Finding the biaxial strain in its plane at which SnS2 (single layer) reaches a chosen minimum direct gap

For SnS2 (single layer), the question is what biaxial strain in its plane gives a minimum direct gap of 2.17 eV, within 0.01 eV. Runs at different settings were calculated in GPAW 26.7.0 with r2SCAN. No settings other than 0, +1.5, +3 and +4.5 % can be used in the calculations.

The search starts at 0 %, where the result is 2.22 eV. Since the first result was too high and it came from the setting at the very end of the range, the search had to move in the only direction left. This led to +3 %, which gave 2.17 eV. This meets the target of 2.17 eV within the tolerance, and the search ends.